Finding the share of Mg replaced by Zn that gives MgI2 (CdI2 type) a chosen lattice parameter a

At which share of Mg replaced by Zn does the lattice parameter a of MgI2 (CdI2 type) come to 4.0833 Å, within 0.0050 Å? This is answered with rev-vdW-DF2 in VASP 6.6.1. The available runs are limited to 0, 25, 50, 75 and 100 %.

Starting at 0 %, the value is 4.1583 Å. Too high a result at the end of the range leaves only one direction open. The first run gave such a result. The next run therefore uses 50 %. It yields 4.1047 Å. A linear estimate from the last two runs puts the target near 70 %. The closest available setting is 75 %, which gives 4.0803 Å. With this, the target is reached. Three runs were needed in total.